**Picking one of the crystals of space group P3m1 by its density**

Which of 12 crystals of space group P3m1 has a density of 2.9 g/cm³, within 0.2 g/cm³? The density is calculated with MACE-MPA-0+D3(BJ) in MACE, one candidate at a time. The mean atomic mass of each candidate is already known and is listed below.

| candidate | mean atomic mass (u) |
|---|---|
| Zn3Hg3Te5Se | 126.2 |
| Al5InP6 | 36.3 |
| GaInTeSe | 97.8 |
| AlGaSbAs | 73.3 |
| TiSn2Se3S3 | 68.7 |
| ScAlO3 | 24.0 |
| Ga3AlAs4 | 67.0 |
| HfPtSe2S2 | 99.3 |
| PtSeS | 102.0 |
| MgZnPI | 61.9 |
| Zn2CdSe3 | 80.0 |
| La2YAlO6 | 49.0 |

Earlier results for crystals of space group P3m1 show that those with a higher mean atomic mass mostly have a higher density. This guides the choice of the next candidate.

The first candidate is AlGaSbAs, with a density of 4.8 g/cm³. The result is too high. We move to a crystal with a lower mean atomic mass, Al5InP6 (36.3 u), which gives 2.9 g/cm³. The result is within the tolerance. This is the crystal we were searching for.